# Finding the strain along [100] under uniaxial stress that gives AgNO2 (Imm2) a chosen minimum direct gap

For AgNO2 (Imm2), which strain along [100] under uniaxial stress gives a minimum direct gap of 1.782 eV, to within 0.006 eV? Calculations with r2SCAN+D3(BJ), run in VASP, will tell us. Calculations can only be run at the following settings: -1.2, 0, +1.2 and +2.4 %.

The first calculation is made at 0 % and gives 1.736 eV. Since the value is too low and one run cannot indicate the direction, we try -1.2 % next. This gives 1.697 eV. A linear estimate from the last two runs puts the target at about +1.4 %. The nearest setting we can use is +1.2 %, giving 1.770 eV. The last step went in the right direction but not far enough, so the next run is at +2.4 %. It gives 1.801 eV. The search ends without a match. Settings +1.2 % and +2.4 % are neighbours and their results lie on either side of 1.782 eV, but both miss the tolerance. Of the two, +1.2 % comes closest with 1.770 eV. Joining the two results with a straight line gives an estimate of about +1.7 % for the target.